To find a crystal among 11 crystals of four elements with an effective electron mass of 0.070 mₑ (within 0.010 mₑ), I calculated candidates one at a time using PBEsol+D3(BJ) in GPAW. Before these runs, all structures were relaxed with PBEsol.

Based on earlier calculations, the candidates have the following band gap:

```
candidate    structure  band gap (eV)
NaLiH4N2          Fdd2            2.2
MgZn2CdS4         P3m1            1.6
Ga6SbAsP4           Cm            0.8
Li2GaInTe4         I-4            1.6
Zn10TeSe8S          Cm            0.9
Zn3HgTe2Se2       Pmm2            0.3
Al3InSbAs3          Cm            0.9
Ga5InAs3P3          Cm            0.7
CaMg2BiAs         P3m1            0.5
BaCaPI            Pmm2            0.5
Al2GaAs2P         P3m1            1.2
```

Among crystals of four elements, a larger band gap mostly goes with a larger effective electron mass, at least in earlier results. That is a useful guide here.

Starting with Zn10TeSe8S, the result is 0.097 mₑ.

To bring the value down, Ga6SbAsP4 is next, as its band gap is smaller (0.8 eV). The result is 0.091 mₑ.

Too high. Moving to a smaller band gap, the next candidate is Ga5InAs3P3 at 0.7 eV, giving 0.080 mₑ.

Close enough: this is the crystal that was wanted.